Setting the mean nearest-neighbour distance of AlAs (zinc blende) by share of As replaced by N

Which share of As replaced by N gives AlAs (zinc blende) a mean nearest-neighbour distance of 2.02 Å? A deviation of up to 0.03 Å is accepted. The mean nearest-neighbour distance is calculated with LDA in Quantum ESPRESSO. Only 0, 25, 50, 75 and 100 % are open to calculation.

A first calculation at 25 % gives 2.15 Å. The value is too high, and one point gives no direction. A second run at 75 % gives 2.00 Å. The target is 2.02 Å, and this result lies within the tolerance. We stop here. The exact value 2.02 Å would fall at roughly 68.3 %, by interpolation between runs.